The task is to find the strain along [11-20] under uniaxial stress at which the mean nearest-neighbour distance of Hf2Ti2VN5 (R-3m) reaches 2.1434 Å, within 0.0010 Å. This is answered by calculations with PBE in VASP 6.6.1. Calculations can be carried out only at the following settings: -4.5, -3, -1.5 and 0 %.

The initial calculation at 0 % yields 2.1639 Å. The result so far is too high, and since stretching a crystal usually moves its atoms apart, the setting -3 % is the appropriate next step. It gives 2.1435 Å. The target is thus met within the tolerance, and the search concludes after two runs.